**Dependence of the Fermi velocity of AuSbS2 (C2/m) on the pressure and search for a target value**

The pressure at which the Fermi velocity of AuSbS2 (C2/m) reaches 8.070 ×10⁵ m/s, within 0.020 ×10⁵ m/s, is determined from calculations with r2SCAN in VASP. The crystal structures were relaxed beforehand with PBE. The settings accessible to the calculations are restricted to 0, 0.5, 1 and 1.5 GPa.

The first calculation, at 0 GPa, gives 7.891 ×10⁵ m/s. With the first run placed at the extreme setting and its value too low, all remaining candidates lay on one side. Of these, 1 GPa was calculated next and yielded 8.176 ×10⁵ m/s. The straight line through the two latest values crosses the target at roughly 0.63 GPa. Accordingly, 0.5 GPa is chosen as the nearest available setting, and 8.077 ×10⁵ m/s is obtained. Since the deviation from 8.070 ×10⁵ m/s is within the tolerance, this setting was accepted and the search was terminated after three runs.